Using MACE-MPA-0 in MACE, we look for the share of C replaced by Ge at which SiC (zinc blende) reaches a mean nearest-neighbour distance of 2.4194 Å, allowing a deviation of 0.0300 Å. It is worth keeping in mind that the runs are limited to a fixed set of settings, namely 0, 37.5, 87.5 and 100 %.

We start at 37.5 % and obtain 2.0132 Å. Too low, then. To learn which way to go, a second run is made at 87.5 %, and it gives 2.2776 Å.

The direction is right, but the target has not been reached. The next run, at 100 %, yields 2.4157 Å. With this value inside the tolerance, the search is complete after three runs.